Consider 12 crystals that contain tantalum. Using PBEsol in GPAW, we calculate the mean nearest-neighbour distance candidate by candidate until one reaches 2.7066 Å within 0.0300 Å. Each candidate is listed below together with its mean atomic mass, which is known beforehand.

| candidate | mean atomic mass (u) |
|---|---|
| ScTaCd2As2 (F222) | 100.1 |
| TaSN (P2_1/c) | 75.7 |
| TaNbSi4 (P2) | 64.4 |
| TiTaW2Mo4 (R-3m) | 122.5 |
| LaLuTaNbO8 (P2) | 59.6 |
| TaZnO3 (cubic perovskite) | 58.9 |
| HfTaC2 (P-4m2) | 95.9 |
| Ta3Ru5W2 (P4/mmm) | 141.6 |
| Lu2MgTa (Heusler) | 138.8 |
| TaGe (P6_3/mmc) | 126.8 |
| ZrTa3Si4 (Pmm2) | 93.3 |
| CaTa4Sn3O14 (R-3m) | 61.1 |

For crystals that contain tantalum, earlier results indicate that mean atomic mass and mean nearest-neighbour distance mostly rise together: those with a higher mean atomic mass tend to have a larger mean nearest-neighbour distance. We let this steer the search. First we calculate HfTaC2 and obtain a mean nearest-neighbour distance of 2.0968 Å. Since the result is too low, we choose Ta3Ru5W2, whose mean atomic mass of 141.6 u is higher. The calculation gives 2.7046 Å. This is the crystal we were looking for, and it took two runs to find it.